**Picking one of the films that contain magnesium by its ionisation energy**

Which of 13 films that contain magnesium reaches an ionisation energy of 2.68 eV, within 0.10 eV? We compute candidates one by one using PBEsol in GPAW.

Below, the table gives each candidate with its band gap from earlier calculations.

| candidate | crystal structure | film | band gap (eV) |
|---|---|---|---|
| MgCdTeS(11-20) | – | 8 Å, Te at the surface | 1.3 |
| MgZn3O4(010) | Cm | 8.1 Å | 1.7 |
| MgTe3(100) | P-42_1m | 3.9 Å | 0.9 |
| Mg5Zn5Te6Se4(110) | – | 11 Å, Se at the surface | 1.7 |
| Mg3Zn5Sn2O10(11-20) | – | 8 Å, Sn at the surface | 1.8 |
| MgV2O6(010) | C2/m | 6.9 Å | 2.6 |
| Mg2AsI(11-20) | R3m | 6.6 Å | 1.4 |
| MgZr2O5(001) | Cmcm | 15.6 Å | 3.9 |
| Sr2MgH6(10-10) | P-3m1 | 18.7 Å | 1.7 |
| NaMgAs(100) | P4/nmm | 10.9 Å | 0.7 |
| SrMgO2(001) | Pnma | 5.4 Å | 2.7 |
| MgZnSe2(10-10) | P6_3mc | 7.1 Å | 1.6 |
| CaMgSi(001) | Pnma | 8.2 Å | 0.2 |

The choice follows a trend from earlier results: in films that contain magnesium, the band gap and ionisation energy mostly rise together, so a larger band gap points to a higher ionisation energy.

We start with Mg5Zn5Te6Se4(110) and get 5.54 eV. We need a lower value and turn to CaMgSi(001), with a smaller band gap of 0.2 eV. It returns 2.68 eV. This crystal fits 2.68 eV, so the search closes after two runs.